### Finding the biaxial strain in the (001) plane at which ZrO2 (P4_2/nmc) has a given strain normal to the plane

We want the strain normal to the plane of ZrO2 (P4_2/nmc) to be 0.48 %, within 0.09 %. The question is which biaxial strain in the (001) plane gives this. Calculations with MACE-MPA-0 in MACE answer it. Calculations are available only at -2, -1, +1 and +2 %.

First, a run at +2 %. This gives -0.79 %.

We have a value that is too low. It is known that a crystal that is stretched in a plane usually gets thinner across it. This points to -1 % as the next setting. That run gives 0.50 %.

This meets the target of 0.48 % within the tolerance. The search took two runs.